**Which of the crystals that contain mercury has the wanted band gap?**

We search 13 crystals that contain mercury for a band gap of 0.5 eV, within 0.1 eV, calculating one candidate after another with r2SCAN as implemented in GPAW. The table below summarizes what earlier calculations give for the mean nearest-neighbour distance of each candidate.

```
candidate    structure  mean nearest-neighbour distance (Å)
HgO          CsCl type                               2.5883
Hg4TeSe2S       P4/mmm                               2.7468
CdHgS2           P-4m2                               2.5511
TiCu2HgS4        I-42m                               2.3324
HgTe            P6_3mc                               2.8448
HgSe         rock salt                               2.8755
K2HgSnTe2S2       Fmm2                               2.6967
ZnCdHg2SeS3       Pmm2                               2.4658
Be3HgSe2S2        Pmm2                               2.2252
HgPbS2            P3m1                               2.6382
HgPbSeS           P3m1                               2.6960
Zn3HgTe2Se2       Pmm2                               2.5484
CaHg         CsCl type                               3.2621
```

Earlier results for crystals that contain mercury show that those with a larger mean nearest-neighbour distance mostly have a smaller band gap, which helps guide the choice here.

The search opens with HgO, and its band gap is 0.0 eV. The value falls short, so we move to TiCu2HgS4, with a smaller mean nearest-neighbour distance of 2.3324 Å, and obtain 0.5 eV. So this crystal is the one sought, found in two runs.